Identification of a crystal with a given band gap from among crystals of space group Imm2 that contain selenium

Among 13 crystals of space group Imm2 that contain selenium, one is sought whose band gap equals 0.8 eV within 0.1 eV. The candidates are calculated one after the other with PBE in Quantum ESPRESSO 7.5.

Already known for all candidates is the mean atomic mass, listed in the table below.

```
candidate    mean atomic mass (u)
Pb5Se2S3                      129
GeSb2Te2Se2                   104
Hg3TeSeS                      140
Pb3SeS2                       127
Zn4HgTeSe4                     91
Zn2CdSe3                       80
Mg3Se2S                        44
MnGe3Se2S2                     62
Cd7Te2Se2S3                    93
Zn7Te2Se2S3                    69
Be4CdSe4S                      50
Cd3Se2S                        88
ZrAu2PbSe4                    126
```

The choice is guided by earlier results for crystals of space group Imm2 that contain selenium: where the mean atomic mass is higher, the band gap mostly takes a smaller value. The first candidate is Zn4HgTeSe4, whose band gap comes out as 0.4 eV. The value is too low. Taking Zn7Te2Se2S3 next, whose mean atomic mass is 69 u and thus lower, gives 0.9 eV. As this agrees with the target value of 0.8 eV within the tolerance, this crystal is the one sought.